**Volume per atom of TiV3O8 (Cm) as a function of biaxial strain in the (001) plane**

At what biaxial strain in the (001) plane does TiV3O8 (Cm) have a volume per atom of 11.93 Å³, within 0.01 Å³? Calculations with PET-OMat-S in UPET 0.3.1 answer this. Runs exist for -3.6, -2.4, -1.2 and 0 % only.

At 0 %, the starting point, the result is 12.06 Å³. Given that stretching a crystal usually gives it more volume, and that the present result is too high, the search continues with -1.2 %. The value there is 11.93 Å³. That result meets the target of 11.93 Å³ within the tolerance, so no further runs are needed.